The aim was to find the biaxial strain in the (010) plane for which the strain normal to the plane of Mg3AsP (Pmm2) equals 1.69 % within 0.20 %. All runs used PBEsol in VASP. Calculations are available only at the following settings: -3, -1.5, +1.5 and +3 %.

The first run, at +3 %, gives -1.54 %. Because a crystal that is stretched in a plane usually gets thinner across it, a value that is too low indicates on which side the target lies. The next run was therefore made at +1.5 % and yielded -0.79 %. A linear estimate from the last two results places the target near -3.5 %. At the closest available setting, -3 %, we obtain 1.70 %. The target is thus met at -3 %, where the calculation gives 1.70 %.